Using SevenNet at the SevenNet-l3i5 level, we looked for a crystal among 11 crystals of the Cu3Au type whose minimum optical phonon frequency is 58.2 cm⁻¹, within 3.0 cm⁻¹, one calculation at a time.

The mean nearest-neighbour distance of each candidate is already known from earlier calculations:

```
candidate,mean nearest-neighbour distance (Å)
YIn3,3.2909
FePt3,2.7557
Fe3Ge,2.5866
FeCo3,2.5091
VPd3,2.7622
GaFe3,2.5835
Ni3Pd,2.5798
ZnAl3,2.8414
Ru3Sb,2.7811
FePd3,2.7562
ZrNi3,2.6494
```

Going by earlier results for crystals of the Cu3Au type, candidates with a larger mean nearest-neighbour distance should mostly have a lower minimum optical phonon frequency, so the choice is made on that basis.

1. Starting with Fe3Ge, we obtain 122.1 cm⁻¹.
2. Too high. A larger mean nearest-neighbour distance should help, so ZnAl3 (2.8414 Å) comes next, giving 81.7 cm⁻¹.
3. The result is above the target, so we moved to YIn3, whose mean nearest-neighbour distance is larger at 3.2909 Å. It gives 59.6 cm⁻¹.

This crystal matches the target of 58.2 cm⁻¹, and the search stops.